We sought the biaxial strain in the (0001) plane at which NbPI (P-6m2) had a density of 6.390 g/cm³, within 0.006 g/cm³, and answered the question with PBE+D3(BJ) in GPAW. Only the settings 0, +0.5, +1 and +1.5 % were open to calculation.

The value obtained in the first run, at 0 %, was 6.473 g/cm³. Because stretching a crystal usually lowers its density, and the value up to this point was too high, +0.5 % was taken as the next setting. It yielded 6.431 g/cm³. A linear estimate from the last two runs placed the target near +0.99 %. The run was made at the nearest available setting, +1 %, and gave 6.391 g/cm³. This result met the target of 6.390 g/cm³ within the tolerance, which ended the search after three runs.